We want to find the biaxial strain in the (010) plane at which ZrTiSi4 (F222) has a volume per atom of 15.8 Å³, with a tolerance of 0.1 Å³. To do this, we run optB86b-vdW calculations in VASP 6.6.1 at several settings. Runs were not possible at arbitrary settings. We could use -1.6, -0.8, 0, +0.8 and +1.6 % and no others.

To start, we try −0.8 %, which gives 15.2 Å³. The result so far is too low. Since stretching a crystal usually gives it more volume, the next setting should lie on the side that corrects this, so we ran 0 %, which gave 15.4 Å³. The last two runs define a straight line, and it meets the target at about +1.60 %. Since +1.6 % is the nearest setting we can use, we run there and find 15.8 Å³. The value is within the tolerance, which completes the search after three runs.